Runs with PET-MAD-S 1.6 in UPET 0.3.1 are used to find the biaxial strain in the (0001) plane at which Ge2SnSe3 (P-3m1) reaches a volume per atom of 24.30 Å³. A deviation of up to 0.04 Å³ is accepted. Runs are possible only at 0, +1, +2 and +3 %.

The first run, at 0 %, gives 24.03 Å³.

So far the result is too low. Since stretching a crystal usually gives it more volume, the next run uses +2 %. The result is 24.52 Å³.

A straight line through the two latest points suggests +1.1 %. Running at +1 %, as close as the settings allow, gives 24.28 Å³.

This result meets the target. The search stops after three runs.